## Using pressure to steer ZrTi9Ge6 (Amm2) toward a chosen volume per atom

The aim is to find the pressure at which ZrTi9Ge6 (Amm2) has a volume per atom of 15.501 Å³, to within 0.050 Å³. The runs use r2SCAN in VASP. Only the settings 0, 3, 6 and 9 GPa are available, so the search is limited to these values.

Run one is at 0 GPa. It gives 16.395 Å³. Our value is too high, and pressure lowers the volume per atom. The search therefore moves to 6 GPa, where we get 15.754 Å³. A straight line through the last two runs reaches the target at about 8.4 GPa. The nearest available setting is 9 GPa, which gives 15.476 Å³. The value lies within the tolerance of the target, so no further runs are needed.